Finding the biaxial strain in the (001) plane that gives Si4GeSn3 (P2) the volume per atom we want

The question here is simple: which biaxial strain in the (001) plane gives Si4GeSn3 (P2) a volume per atom of 25.19 Å³, to within 0.05 Å³? We answer it step by step with r2SCAN calculations in the unnamed code. Each calculation has to use one of the settings listed here: -3, -2, -1 and 0 %.

At 0 %, the first run comes out at 25.53 Å³.

With the value currently too high, we can use the fact that stretching a crystal usually gives it more volume. This points us to -1 %, which gives 25.22 Å³.

The result is close enough to the target value of 25.19 Å³, so no further runs are needed.